This part looks for a crystal among 10 films with (11-20) faces whose surface energy is 3.1 J/m², with a tolerance of 0.1 J/m². Candidates are calculated one after the other with LDA, using GPAW. The mean nearest-neighbour distance of each candidate is already known from earlier calculations and is listed in the table below.

```
candidate         crystal structure    film  mean nearest-neighbour distance (Å)
BaSi2(11-20)                 P6/mmm  10.2 Å                                2.705
ZnCu(11-20)                    R-3m   6.5 Å                                2.466
Co2NiGe2(11-20)                P3m1   3.8 Å                                2.330
Al2GaAsP2(11-20)               P3m1   5.9 Å                                2.349
Ge3C(11-20)                     R3m   5.4 Å                                2.073
TlPb(11-20)                    R-3m   5.1 Å                                3.279
Zn2AsBr(11-20)                  R3m   6.1 Å                                2.356
TaN(11-20)                  WC type   8.7 Å                                2.126
Cd2TeSe(11-20)                 P3m1   4.4 Å                                2.573
HfTiN2(11-20)                 P-6m2   6.0 Å                                2.020
```

For films with (11-20) faces, previous calculations suggest that a larger mean nearest-neighbour distance usually goes together with a smaller value of the surface energy. The search made use of this trend.

1. The first candidate is Zn2AsBr(11-20), and its surface energy comes out as 0.4 J/m².
2. The result lies below the target, so HfTiN2(11-20) is tried next, as its mean nearest-neighbour distance is smaller (2.020 Å). It gives 3.1 J/m².

The result is within the tolerance, which means this crystal is the answer, found after two runs.